Adjusting the biaxial strain in the (010) plane to set the mean nearest-neighbour distance of Ga3Sb2P (Imm2)

Using MACE-MPA-0 in MACE, we seek the biaxial strain in the (010) plane for which the mean nearest-neighbour distance of Ga3Sb2P (Imm2) comes to 2.4464 Å, allowing a tolerance of 0.0020 Å. Only the settings -3.6, -2.4, -1.2 and 0 % were available for the calculations, and any answer must be drawn from them.

At 0 %, the initial run gives 2.4829 Å.

The value so far was too high. Because stretching a crystal usually moves its atoms apart, the next run used -1.2 %, which gave 2.4690 Å.

A straight line through the last two runs reaches the target at about -3.2 %. The nearest available setting is -3.6 %, which gives 2.4452 Å.

That is close enough to the target of 2.4464 Å, and the search is complete after three runs.

Each run described in this section appears in the table below, arranged in the order in which it was made.

| strain (%) | mean nearest-neighbour distance (Å) |
|---|---|
| 0 | 2.4829 |
| -1.2 | 2.4690 |
| -3.6 | 2.4452 |